This section searches 11 crystals that contain platinum for a mean nearest-neighbour distance of 2.703 Å within 0.010 Å. Each candidate is calculated in turn with PBE in VASP. The mean atomic mass of each candidate is already known and appears in the following table.

| candidate | mean atomic mass (u) |
|---|---|
| Pt2GePb (Pmn2_1) | 167 |
| HfPtSi2 (Pmc2_1) | 107 |
| PtIrRu2Si4 (Pm) | 88 |
| Mn2Fe3Ni4Pt (P4mm) | 71 |
| CdPtAs2 (R3m) | 114 |
| Mn2PdPt (P4/mmm) | 103 |
| Ni2Pt2Si3Ge (Pm) | 83 |
| Cu3Pt2 (R-3m) | 116 |
| Pt2Ru3 (I4/mmm) | 139 |
| Co3PtSi4 (R3) | 61 |
| TiHgPt2 (Heusler) | 160 |

Earlier results for crystals that contain platinum show that those with a higher mean atomic mass mostly have a larger mean nearest-neighbour distance. This guides the choice of candidates.

The search starts at HfPtSi2, whose mean nearest-neighbour distance is 2.563 Å. We continue with Pt2Ru3, whose mean atomic mass is higher at 139 u, because the last result is too low. This yields 2.697 Å. This crystal is the one the search looks for, so it ends here.